Finding the thickness of a film with (11-20) faces at which ZnBe3Se2S2 (R3m) has the desired ionisation energy

The task is to find the thickness of a film with (11-20) faces that gives ZnBe3Se2S2 (R3m) an ionisation energy of 6.42 eV within 0.03 eV. Each run is a PBEsol calculation in Quantum ESPRESSO 7.5. Only 3.6, 5.4, 7.2 and 9 Å are available as settings for the runs.

I started at 7.2 Å, which gives 5.96 eV. That is too low, and one run does not show which way to go, so the second run is at 5.4 Å. It gives 6.07 eV. Still short of the target, though moving the right way. A run further on at 3.6 Å gives 6.43 eV. This is close enough to 6.42 eV, and the search ends after three runs.